At what biaxial strain in the (0001) plane does the mean nearest-neighbour distance of InS (P-6m2) reach 2.5607 Å, within 0.0020 Å? Calculations with PBE+D3(BJ) in VASP 6.6.1 are used to answer this. The available settings are limited to -1.5, 0, +1.5 and +3 %.

The first run, at 0 %, gives 2.5331 Å. It is known that stretching a crystal usually moves its atoms apart. With the value so far too low, the search moves to +3 %, which yields 2.5613 Å. The result lies within the tolerance, so the search stops here.